To find a crystal with a mean nearest-neighbour distance of 2.84 Å, within 0.04 Å, among 15 crystals that contain antimony, the candidates are calculated successively with SevenNet-l3i5+D3(BJ) in SevenNet 0.13.0. Each candidate is listed below with its mean atomic mass, which does not need to be calculated.

```
candidate       structure  mean atomic mass (u)
Bi2Sb2Te5Se            Cm                137.85
In3SbO6                R3                 56.22
AlSbO4             P3_221                 35.46
InAlSb2             I-42d                 96.33
Sc3SbO6                R3                 35.26
Sb2Te2S               R3m                106.16
AlSb             wurtzite                 74.37
Sb2Te3               R-3m                125.26
Al4SbAs3               Cm                 56.81
BiSb3Te6              R3m                133.99
Sb4Te3Se3              Cm                110.68
BiSb3Br4O4           I4mm                 79.82
Na3SbO4             I-43m                 31.84
GaSbTeSe2             R3m                 95.41
Al5Ga2InSb4As4         P1                 73.49
```

Earlier results for crystals that contain antimony show that those with a higher mean atomic mass mostly have a larger mean nearest-neighbour distance, and this guides the choice of candidates. For AlSbO4, the first candidate, the calculation yields 1.78 Å. Since the value falls short of the target, the next candidate should have a higher mean atomic mass. The choice falls on BiSb3Te6 (133.99 u), which gives 3.05 Å. Drawing a straight line through the two most recent results, the target corresponds to a mean atomic mass of approximately 117.70 u. The closest remaining candidate is Sb4Te3Se3, at 110.68 u, which gives 2.92 Å. A linear estimate from the last two results suggests a mean atomic mass of roughly 96.34 u. Among the candidates left, InAlSb2 (96.33 u) is nearest, and its calculation yields 2.71 Å. On a linear estimate, the target should be met at a mean atomic mass near 105.21 u. Sb2Te2S, with a mean atomic mass of 106.16 u, is the nearest of the remaining crystals and gives 2.91 Å. The search concluded without a result after five runs. Taken together with the guiding criterion, the computed values indicate a mean atomic mass between 96.33 u and 106.16 u for the sought crystal, but no untried candidate lies within that range. Of the crystals studied, Sb2Te2S came nearest, with 2.91 Å.